This search looks for the biaxial strain in the (001) plane that brings the density of Fe3CoNi5Pt3 (Pmm2) to 12.54 g/cm³. A deviation of up to 0.02 g/cm³ is accepted. All runs use PBEsol in VASP. Runs were possible only at the settings 0, +1, +2 and +3 %.

A first calculation at 0 % returns 12.85 g/cm³. The value obtained so far is too high. Since stretching a crystal usually lowers its density, the search moves to +1 %. This run gives 12.73 g/cm³. The last two runs suggest, on a straight line, a setting of about +2.6 %. The closest available choice is +3 %, which gives 12.53 g/cm³. The tolerance is met, and the search stops after three runs.